Task for WMoSe4 (single layer): tune the biaxial strain in its plane until the film height hits 3.27 Å, within 0.01 Å. All runs use PBE in GPAW 26.7.0. The only settings we can calculate are 0, +1, +2 and +4 %.

The run at 0 % gives 3.35 Å. At the extreme setting tried first, the value is too high, so only one direction is open. The next run takes +1 % and returns 3.33 Å. Drawing a straight line through the last two points puts the target near +4.0 %. At +4 %, the nearest option, we obtain 3.26 Å. The result falls within the tolerance, and the search ends.